Here is the search for a formation energy of -0.55 eV/atom, within 0.10 eV/atom, among 13 crystals of space group P4/mmm. The formation energy was calculated for one candidate at a time, with PBE in CP2K 2026.2. The table below gives the mean nearest-neighbour distance for each candidate, taken from earlier calculations.

```
candidate  mean nearest-neighbour distance (Å)
Ca2TaAlO6                                2.055
K3Ta2NbO9                                2.170
HfSnO4                                   2.213
InPt5Si                                  2.576
ScGa5Co                                  2.578
AgRu3                                    2.675
CaRhSO2                                  2.232
CsRbAu2                                  3.702
LiInO                                    2.190
TiVC2                                    2.110
Ba2TaSbO6                                2.249
KLaHf2O6                                 2.210
K2NbSbO6                                 2.186
```

I chose candidates with one trend in mind: in earlier results for crystals of space group P4/mmm, those with a larger mean nearest-neighbour distance tend to have a higher formation energy. For K2NbSbO6, the first candidate, the formation energy came out as -1.88 eV/atom. Too low, so I moved to a crystal with a larger mean nearest-neighbour distance, namely AgRu3 (2.675 Å), which gave 0.36 eV/atom. A linear estimate from the last two points suggests a mean nearest-neighbour distance of roughly 2.476 Å. The closest remaining candidate is InPt5Si at 2.576 Å, which gave -0.50 eV/atom. So this is the crystal in question, and the search ended after three runs.